The task: find the biaxial strain in the (0001) plane at which the volume per atom of AlGaPN (P3m1) comes to 14.846 Å³, within 0.040 Å³. The runs use PET-OMAD-S+D3(BJ) in UPET. Only a limited set of settings is available. It consists of -2, -1, 0, +1 and +2 %.

At -1 %, the first run gives 14.446 Å³. We know that stretching a crystal usually gives it more volume. The current value is too low. This points to 0 % as the next setting. The result is 14.642 Å³.

A straight line through the last two runs reaches the target near +1.0 %. The closest available setting is +1 %. It gives 14.842 Å³. That is close enough to 14.846 Å³. The search stops after three runs.